# Adjusting thickness of a film with (11-20) faces to set the ionisation energy of MgZn2P2 (P-3m1)

Calculations with PBEsol in CP2K were used to find the thickness of a film with (11-20) faces that brings the ionisation energy of MgZn2P2 (P-3m1) to 4.776 eV within 0.006 eV. Atomic positions and cell parameters were taken from earlier relaxations with HSE06. The computed settings are restricted to 3.9, 5.9, 7.8 and 9.8 Å.

At 7.8 Å, the first calculation yields 4.793 eV.
The value is too high. To determine the direction of change, a second run at 3.9 Å was made, which gives 5.228 eV.
Moving in the opposite direction, to 9.8 Å, gives 4.778 eV.
This meets the target within the tolerance, so the search terminates.